Out of 12 crystals of three elements, we want one whose elastic constant C33 comes to 404.01 GPa, with a tolerance of 10.00 GPa. The elastic constant C33 is computed with PET-OMAD-S in UPET, one candidate after another.

Earlier calculations give the mean nearest-neighbour distance for each of the candidates, as listed below.

```
candidate         mean nearest-neighbour distance (Å)
YHfN2 (R-3m)                                    2.291
GaInS3 (R32)                                    2.477
Ta3Nb3Pb2 (R32)                                 2.729
AlGa7Sb8 (P3m1)                                 2.645
Y2GaP3 (P-6m2)                                  2.710
Zn5Te2Se3 (R3m)                                 2.475
InTlTe2 (I4/mcm)                                3.008
Ti2PtW (P4/mmm)                                 2.705
Ta2NbC3 (P-3m1)                                 2.214
SrZn2As2 (P-3m1)                                2.640
Al2CoRu (P4/mmm)                                2.517
YSc5N6 (P-3m1)                                  2.259
```

We can use a trend from earlier results here. For crystals of three elements, those with a larger mean nearest-neighbour distance mostly have a lower elastic constant C33. We start with InTlTe2, which gives 54.29 GPa. Too low. We pick GaInS3, whose mean nearest-neighbour distance is smaller at 2.477 Å, and obtain 127.94 GPa. We are below the target. The next crystal, Ta2NbC3, has a smaller mean nearest-neighbour distance (2.214 Å) and gives 429.96 GPa. A linear estimate from the last two results points to a mean nearest-neighbour distance of roughly 2.237 Å. The closest candidate left is YSc5N6, at 2.259 Å, which gives 410.62 GPa. This is the one we were looking for, found after four runs.